# Finding the biaxial strain in the (0001) plane that gives FeCo4Ni (P3m1) a chosen density

We want to know at which biaxial strain in the (0001) plane the density of FeCo4Ni (P3m1) comes to 8.57 g/cm³, allowing a deviation of 0.01 g/cm³. Calculations with EAM in LAMMPS 22 Jul 2025 give the answer. Calculations are available at -0.5, 0, +0.5 and +1 % and at no other settings.

At 0 %, the first run gives a value of 8.69 g/cm³. To correct a value that is too high, we use the fact that stretching a crystal usually lowers its density. This leads to +1 %, and the run gives 8.57 g/cm³. This is within the tolerance, so the search ends after two runs.